### Tuning the band gap of ZrTi3O8 (P-4m2) by biaxial strain in the (001) plane

At which biaxial strain in the (001) plane does the band gap of ZrTi3O8 (P-4m2) reach 2.32 eV, within 0.02 eV? PW91 calculations in GPAW are used to find out. Before these calculations, the structures were relaxed with PBE. Runs are restricted to -2.4, -1.2, 0, +1.2 and +2.4 %, with no intermediate settings possible.

We start at 0 % and obtain 2.08 eV. The value is too low, but a single point gives no direction. At +1.2 % the result is 1.98 eV. By a linear estimate, the target lies at about −2.9 %. The next run uses −2.4 %, the nearest available, and gives 2.31 eV. With the result this close to 2.32 eV, within the tolerance, no further runs are needed. The search took three runs.